Picking a crystal with a set density of states near the Fermi level from films with (11-20) faces that contain carbon

Which of 8 films with (11-20) faces that contain carbon has a density of states near the Fermi level of 0.39 states/eV per atom, within 0.01 states/eV per atom? The density of states near the Fermi level is calculated for one candidate at a time, with LDA in GPAW.

For each candidate, the mean nearest-neighbour distance is already available from earlier calculations.

| candidate | crystal structure | film | mean nearest-neighbour distance (Å) |
|---|---|---|---|
| SiGe2C(11-20) | R3m | 5.3 Å | 1.9995 |
| Si2Ge5C(11-20) | P3m1 | 5.6 Å | 2.2056 |
| V2CO(11-20) | R-3m | 7.3 Å | 1.9497 |
| Ge3C(11-20) | R3m | 7.1 Å | 2.0707 |
| Si2GeC(11-20) | R3m | 8.3 Å | 2.0026 |
| Si3Ge2C(11-20) | P3m1 | 7.2 Å | 2.1248 |
| VBC(11-20) | P-6m2 | 6.9 Å | 1.7912 |
| TaNbC2(11-20) | R-3m | 9.4 Å | 2.1383 |

For films with (11-20) faces that contain carbon, earlier results suggest that the mean nearest-neighbour distance and the density of states near the Fermi level tend to move in opposite directions. Candidates with a larger mean nearest-neighbour distance are therefore expected to have a lower density of states near the Fermi level.

We start with Si2Ge5C(11-20), which gives 0.30 states/eV per atom.

Since the value is too low, we turn to TaNbC2(11-20), with a smaller mean nearest-neighbour distance of 2.1383 Å. The result is 0.40 states/eV per atom.

That matches the target of 0.39 states/eV per atom, so this is the crystal that was sought.